This search aimed to find, among 10 crystals that contain cadmium, one whose density came within 0.100 g/cm³ of 7.541 g/cm³. Each candidate was calculated in turn with rev-vdW-DF2 using VASP. The following table lists the known mean atomic mass of each candidate.

| candidate | mean atomic mass (u) |
|---|---|
| CdCu2Sn3O6 (P4mm) | 58 |
| CdSe4S (Pmn2_1) | 77 |
| CdBi4Te7 (P-3m1) | 153 |
| CdSnTe2 (P-6m2) | 122 |
| CdMoSeO6 (P-42_1m) | 43 |
| Rb2CdCl2F2 (P4/mmm) | 56 |
| CdSnSe2 (P-6m2) | 97 |
| CdSe (NiAs type) | 96 |
| CdGe2Cl6 (P-3m1) | 52 |
| Cd2SeS (P4/nmm) | 84 |

The choice was guided by earlier results for crystals that contain cadmium, in which a higher mean atomic mass mostly went with a higher density.

Starting with Cd2SeS, the density was found to be 6.391 g/cm³.

As the result lay below the target, CdSnTe2 was taken next for its higher mean atomic mass of 122 u, and it gave 5.217 g/cm³.

The calculation for CdSnTe2 did not follow the rule of thumb and led away from the target, so the mean atomic mass was not the only factor. Further candidates were then tried. Since the result was too low, the next candidate was chosen with a higher mean atomic mass. This was CdBi4Te7 (153 u), which gave 7.587 g/cm³.

The search was complete when CdBi4Te7 gave 7.587 g/cm³, meeting the target of 7.541 g/cm³ after three runs.